Which of 9 crystals of space group Immm gives an effective electron mass of 0.12 mₑ? We accept results within 0.03 mₑ. Calculations use r2SCAN in GPAW, one candidate at a time.

Earlier calculations give the band gap of each candidate. The table below lists them.

| candidate | band gap (eV) |
|---|---|
| CuBiO2 | 0.9 |
| Y2In3N5 | 0.7 |
| ZrHf3O8 | 4.3 |
| HfSi2GeO8 | 3.2 |
| Hf3SiO8 | 3.3 |
| MgZn3Cl8 | 3.7 |
| Zr3SiO8 | 3.1 |
| SiSn3O8 | 2.3 |
| ZrHfSi2O8 | 2.2 |

We pick candidates using earlier results for crystals of space group Immm. In that group, band gaps and effective electron masses mostly rise together.

First up is ZrHfSi2O8, with an effective electron mass of 0.60 mₑ. This is too high. So we pick a crystal with a smaller band gap: Y2In3N5, at 0.7 eV. It gives 0.11 mₑ. This is the crystal the search was after. It took two runs to find it.